## Searching films that contain sulfur for a given electron affinity

The task: find, among 12 films that contain sulfur, a crystal whose electron affinity is 3.32 eV within 0.06 eV. We run PBE in VASP, one candidate at a time.

We already have the band gap for all candidates from earlier calculations. Here they are.

| candidate | crystal structure | film | band gap (eV) |
|---|---|---|---|
| BiSI(010) | Pnma | 8.3 Å | 2.145 |
| AlCuS2(110) | I-42d | 7.5 Å | 1.800 |
| LiGaS2(110) | I-42d | 4.0 Å | 3.107 |
| Ti3S2O4(001) | – | 9 Å, S at the surface | 0.636 |
| Zn3TeSeS(11-20) | P3m1 | 6.1 Å | 1.913 |
| CuBS2(110) | I-42d | 7.1 Å | 1.466 |
| CdPb3S4(11-20) | R-3m | 6.2 Å | 0.496 |
| MnCdS2(100) | Pmn2_1 | 8.2 Å | 0.813 |
| TlBiS2(11-20) | R-3m | 4.2 Å | 1.975 |
| Cd3Hg2SeS4(11-20) | R3m | 6.4 Å | 1.281 |
| CdHg4S5(100) | I-4m2 | 8.5 Å | 0.847 |
| CdHgTeS(11-20) | R3m | 4.5 Å | 1.541 |

For films that contain sulfur, earlier results point to a pattern: when the band gap is larger, the electron affinity is mostly smaller. We choose candidates with that in mind.

Starting with MnCdS2(100), we get 4.18 eV. Since that is too high, we choose Zn3TeSeS(11-20), with a larger band gap of 1.913 eV, and obtain 3.70 eV. That is too high, so the next pick has a larger band gap: BiSI(010), at 2.145 eV. It gives 3.82 eV. BiSI(010) broke the pattern and moved away from the target. Band gap is only a guide, and we continue the search. Since that is too high, we choose LiGaS2(110), with a larger band gap of 3.107 eV, and obtain 3.33 eV. So this crystal is the one we were looking for.